Calculations with PET-OMat-S in UPET are used to find at which share of Ge replaced by C the estimated Vickers hardness of Si5Ge6Sn (Cm) equals 23.6 GPa, within 0.8 GPa. Calculations are available only at 0, 16.7, 50, 83.3 and 100 %.

At 16.7 %, the first calculation gives 7.9 GPa. Too low so far. A second run at 83.3 % is needed to see which way to go, and it gives 17.3 GPa. The last step helped but fell short, so 100 %, further on, comes next. It yields 23.6 GPa. Since the value is now within the tolerance, no further runs are needed. The search took three runs in all.

Each of the runs described so far appears in the table below, in the order in which it was carried out.

| share replaced (%) | estimated Vickers hardness (GPa) |
|---|---|
| 16.7 | 7.9 |
| 83.3 | 17.3 |
| 100 | 23.6 |